For Si (P6_3/mmc), the aim was to find the thickness of a hydrogen-capped film with (0001) faces at which the ionisation energy came to 4.454 eV, to within 0.010 eV. This was done by calculations with PBEsol, using VASP 6.6.1. No settings other than 6.3, 9.5, 12.6 and 15.8 Å could be used for the runs.

A first run was made at 9.5 Å. It gave 4.576 eV.
As the result lay above the target and the direction was not yet known, a second run was made at 12.6 Å. This gave 4.504 eV.
The value had moved the right way but not far enough. The next run was made further along, at 15.8 Å, and gave 4.460 eV.
Since the value was within the tolerance, the search concluded, having required three runs in all.